### Finding a crystal with a given minimum direct gap among crystals that contain silicon

Which of 14 crystals that contain silicon has a minimum direct gap of 2.6 eV, within 0.2 eV? I calculate the minimum direct gap with r2SCAN+rVV10 in VASP 6.6.1, one candidate at a time. I took the structures from an earlier relaxation with PBEsol.

For every candidate, the mean atomic mass is known in advance and given below.

\begin{tabular}{lrr}
\hline
candidate & structure & mean atomic mass (u) \\
\hline
Hf2SiGeO8 & I-4 & 49 \\
Si3N4 & P6\_3/m & 20 \\
Sc2SiGeO7 & Cm & 28 \\
SnSiO4 & P-42\_1m & 35 \\
Si3Ge2PbN8 & Pm & 39 \\
Os2Si3 & P-4c2 & 93 \\
Si5Ge5Sn2 & Pm & 62 \\
WSiO4 & I4\_1md & 46 \\
SiGe2SnO8 & Pmmm & 35 \\
RuSi & P2\_13 & 65 \\
Si3Ge3N8 & C2 & 30 \\
Si2GeSnO8 & C2 & 31 \\
TiSi3O8 & Immm & 22 \\
Si3Ge4Sn & P-43m & 62 \\
\hline
\end{tabular}

The choice follows what earlier results show for crystals that contain silicon, namely that the minimum direct gap tends to fall as the mean atomic mass rises.

First I calculate Si5Ge5Sn2 and get 0.2 eV. The result is below the target. Next is SnSiO4, with a lower mean atomic mass of 35 u, which gives 2.7 eV. That matches the target of 2.6 eV within the tolerance, and I stop after two runs.